We searched among 14 crystals that contain copper for one with a bulk modulus of 73.48 GPa, within 5.00 GPa, calculating the bulk modulus with PET-OMat-S in UPET for one candidate at a time.

The candidates and their volume per atom, taken from earlier calculations, are summarised in the following table.

| candidate | volume per atom (Å³) |
|---|---|
| Cu2Au3Pd2Si3 (P2/m) | 15.79 |
| NaCu2 (cubic Laves) | 15.67 |
| CuAuPd (P2/c) | 15.22 |
| Fe2Cu2SbAs (P4mm) | 14.89 |
| Zn5CuO6 (P3m1) | 12.30 |
| AlCu7Ag8 (P3m1) | 15.18 |
| Sc2Ga8Cu (P4/mmm) | 17.37 |
| Ni2Cu3PtIr3 (P31m) | 13.18 |
| CuAsTe2 (P-4m2) | 28.86 |
| CoCuAu2 (C2/m) | 15.04 |
| CoCu7 (Pmmm) | 11.68 |
| CuAuSn2 (P-6m2) | 21.60 |
| In4CuPd (P4/mmm) | 22.20 |
| Co2Cu (I4/mmm) | 11.18 |

Earlier results for crystals that contain copper link a larger volume per atom to a lower bulk modulus in most cases, and this tendency served as a guide in choosing among them.

1. The initial calculation, for CoCu7, gives 149.21 GPa.
2. This is above the target, so we turned to a crystal with a larger volume per atom, namely Sc2Ga8Cu (17.37 Å³), which gives 71.74 GPa.

Sc2Ga8Cu meets the target with 71.74 GPa, after two runs in total.